At which biaxial strain in the (100) plane does the density of Fe7Ni (Pmmm) come to 7.98 g/cm³, within 0.01 g/cm³? This is found out here by a series of calculations with PET-OMat-S, carried out in UPET. The choice of settings is limited, since a run can be set up only at -2, -1, 0, +1 and +2 %.

A value of 8.11 g/cm³ is found in the first run, which is made at 0 %.

So far the result is too high. It is known that stretching a crystal usually lowers its density. Accordingly, +2 % is tried next, and 7.97 g/cm³ is obtained.

This is within the tolerance, so the search is complete.